We look for a crystal with a maximum zone-centre phonon frequency without LO shift of 636.65 cm⁻¹ within 20.00 cm⁻¹ among 14 crystals that contain gallium. Each candidate gets its own SevenNet-l3i5 calculation in SevenNet 0.13.0.

The table below lists the bulk modulus for each candidate, taken from earlier calculations.

```
candidate       structure  bulk modulus (GPa)
AlGaAu       half-Heusler               83.62
AlGaIn2O6           P-6m2              170.89
Na3Ga2Tl3N6           P-6               56.68
Ba2GaSbO6          P4/mmm              119.66
Ga3In2N5              R3m              149.41
LuGa2BiO6           P-3m1              161.83
Al3Ga2InP6             Cm               73.08
GaCuO2               P3m1              114.16
GaAgHg2S4          Pmn2_1               53.05
Sc2GaInSe6             R3               35.50
ScGaSi2O7              C2              157.03
Ga2InBiO6           P-3m1              155.82
YAl2GaO6               R3              172.40
GaAlAs2             P-4m2               62.65
```

To choose candidates, we use a trend from earlier results: among crystals that contain gallium, a higher bulk modulus mostly comes with a higher maximum zone-centre phonon frequency without LO shift.

GaCuO2 comes first. Its maximum zone-centre phonon frequency without LO shift is 613.70 cm⁻¹. Since the value is too low, we choose Ba2GaSbO6, with a higher bulk modulus of 119.66 GPa, and obtain 609.41 cm⁻¹. This result for Ba2GaSbO6 departs from the target despite its bulk modulus, so the rule of thumb has limits. The search goes on. We need a higher bulk modulus and take Ga3In2N5, with 149.41 GPa. It returns 649.42 cm⁻¹. This meets the target 636.65 cm⁻¹, so this crystal is the one we look for. The search ends after three runs.